For GeSnN2 (Ima2), the biaxial strain in the (001) plane is sought at which the band gap equals 0.62 eV to within 0.01 eV. The runs use PBEsol in GPAW. Calculations can be done at 0, +0.5, +1 and +1.5 % and at no other setting.

The search begins at 0 %, with a result of 0.59 eV.

A value that is too low at the outermost setting leaves a single direction open. The search therefore continues with +0.5 % and obtains 0.62 eV.

This agrees with 0.62 eV to within the tolerance, and the search is complete.